Finding the right pressure for a chosen Fermi velocity in BiSe (rock salt)

The goal is a Fermi velocity of 10.27 ×10⁵ m/s for BiSe (rock salt), give or take 0.02 ×10⁵ m/s. The question is what pressure gets there. We use PBEsol calculations in CP2K 2026.2 to find out. Runs were possible at a fixed set of settings only. These were 0, 1, 2 and 3 GPa.

The search begins at 0 GPa, with a result of 9.94 ×10⁵ m/s. The first run sat at one end of the range of settings, and its value was too low. That leaves only settings on one side. The next run uses 1 GPa. It gives 10.11 ×10⁵ m/s. A linear estimate puts the target at roughly 1.9 GPa. We try 2 GPa, the nearest setting, and get 10.27 ×10⁵ m/s. That is within the tolerance, and the search ends.